Objective: identify which of 13 crystals that contain indium has a Debye temperature of 548.93 K, within 10.00 K. The Debye temperature is calculated with PBEsol in VASP 6.6.1, one candidate at a time. For each candidate, mean nearest-neighbour distance is already available from earlier calculations:

| candidate | structure | mean nearest-neighbour distance (Å) |
|---|---|---|
| ScInO3 | R3c | 2.07 |
| In3AgSb2Te2 | P-4m2 | 2.79 |
| AlGaIn2As4 | P-42m | 2.51 |
| Na2GaIn | F-43m | 3.07 |
| Al3InAs4 | Pm | 2.47 |
| In4NiAg | P4/mmm | 2.69 |
| GaIn2SbAs2 | I-4m2 | 2.60 |
| Al2InAs3 | Imm2 | 2.48 |
| GaIn2N3 | Immm | 2.20 |
| ScGa2InO6 | P-3m1 | 1.98 |
| Al3InAs4 | P-43m | 2.49 |
| LuIn2Ge | P4/mmm | 3.01 |
| AlGaIn2O6 | R3 | 1.98 |

Within crystals that contain indium, earlier results link a larger mean nearest-neighbour distance to a lower Debye temperature in most cases. The selection relies on this.

ScInO3 is calculated first. Its Debye temperature is 512.21 K. The result is below the target, so the next candidate has a smaller mean nearest-neighbour distance: ScGa2InO6, at 1.98 Å. It gives 552.37 K. This crystal satisfies the requirement, so no further candidates are checked. Total: two runs.